## Finding the share of O replaced by Se that gives SrO (rock salt) a wanted volume per atom

The task in this entry is to find the share of O replaced by Se at which the volume per atom of SrO (rock salt) comes to 24.593 Å³, with a tolerance of 0.600 Å³. I use PET-OMAD-S in UPET. For this question I am restricted to runs at 0, 25, 50, 75 and 100 %.

At 25 % the result is 20.781 Å³. That is too low, and one run does not show which way to go, so I make a second run at 75 %. It gives 27.157 Å³. Drawing a straight line through the two latest results, I expect the target at roughly 55 %. The nearest setting I can use is 50 %. It gives 24.215 Å³. This meets the target of 24.593 Å³ within the tolerance, so no further run is needed.